The task is to find, among 11 crystals of three elements, one whose minimum direct gap is 1.8 eV, within 0.2 eV. Candidates are calculated one after another with PBE in GPAW. Structural relaxation was done beforehand, with PBEsol. The table below gives the known mean atomic mass of every candidate.

| candidate | mean atomic mass (u) |
|---|---|
| LiVO3 (R-3) | 21 |
| Ag6ICl5 (Cmmm) | 79 |
| AlPO4 (P3_221) | 20 |
| SrZrO3 (Imma) | 45 |
| SiSnS4 (I-4) | 46 |
| MgGeN2 (R3m) | 31 |
| CrIn6O12 (R-3) | 49 |
| Ge2TeSe (R-3m) | 88 |
| Si12Ge3Sn (Cm) | 42 |
| Y2Cl3F3 (P-6m2) | 43 |
| AlNO4 (P3_121) | 17 |

We choose candidates with one rule in mind: in earlier results for crystals of three elements, those with a higher mean atomic mass mostly had a smaller minimum direct gap. The calculation for SrZrO3, our first candidate, gives a minimum direct gap of 3.8 eV. The value is above the target. A higher mean atomic mass is therefore sought, and Ag6ICl5 (79 u) is calculated next, giving 2.4 eV. The last value is too high. A higher mean atomic mass points to Ge2TeSe, at 88 u, which gives 0.2 eV. The search comes up empty this time. Every result so far, together with the rule we followed, points to a mean atomic mass between 79 u and 88 u for the wanted crystal. Yet no untried candidate has a value in that window. Ag6ICl5 came closest, with 2.4 eV.